**Uniaxial strain along z as a control on the minimum direct gap of TlBr (CsCl type)**

This section traces a search for the uniaxial strain along z at which the minimum direct gap of TlBr (CsCl type) equals 1.21 eV, within 0.01 eV, based on LDA calculations performed in the unnamed code. Calculations are available only at the following settings: -3, -2.5, -2, -1.5, -1, -0.5, 0, +0.5, +1.5, +2, +2.5 and +3 %.

Starting at +2.5 %, the result is 1.42 eV. This is too high, and a single run does not show which way to go, so a second run is made at +0.5 %. It gives 1.38 eV. The value approached the target but did not reach it. Moving on to 0 %, the result is 1.37 eV.

That moved toward the target without reaching it. Continuing in the same direction to -1 % gives 1.31 eV. A linear estimate from the last two results places the target near -2.67 %. We therefore run at -2.5 %, the closest available setting, and obtain 1.24 eV. From a linear estimate based on the last two runs, the target should lie near -3.14 %. A run at the nearest available setting, -3 %, gives 1.21 eV. This meets the target of 1.21 eV within the tolerance, which concludes the search after six runs.

For reference, all of these runs are collected in the following table in the order they were made.

```
strain (%)  minimum direct gap (eV)
2.5                            1.42
0.5                            1.38
0                              1.37
-1                             1.31
-2.5                           1.24
-3                             1.21
```